Using UPET 0.3.1 with PET-OMAD-S, we search for the biaxial strain in the (001) plane at which Ba2TiPbO6 (Fm-3m) reaches a density of 7.30 g/cm³, within 0.01 g/cm³. Calculations are available only at the following settings: 0, +1, +2 and +3 %.

The search begins at 0 %, where the result is 7.39 g/cm³.

The value so far is too high. Since stretching a crystal usually lowers its density, the next setting should lie on the side this indicates, so we try +2 %. It gives 7.20 g/cm³.

A linear estimate from the last two runs puts the target at about +0.9 %. The nearest setting we can use is +1 %, and it gives 7.30 g/cm³.

That is close enough to 7.30 g/cm³, and the search stops after three runs.

All the runs discussed so far appear in the table below, listed in the order they were done.

```
strain (%)  density (g/cm³)
0                      7.39
2                      7.20
1                      7.30
```